We ask at which pressure the volume per atom of VW4N5 (I4/m) reaches 9.791 Å³, within 0.006 Å³. PBEsol calculations in VASP answer this. Calculations are available only at 0, 1.5, 3 and 4.5 GPa.

A first run at 0 GPa yields 9.917 Å³. So far the value is too high. The next setting is 3 GPa, chosen because pressure lowers the volume per atom. It gives 9.833 Å³. A straight line through the last two points meets the target near 4.5 GPa. We take 4.5 GPa, the nearest setting, which gives 9.792 Å³. This is within the tolerance of the target, so the search stops.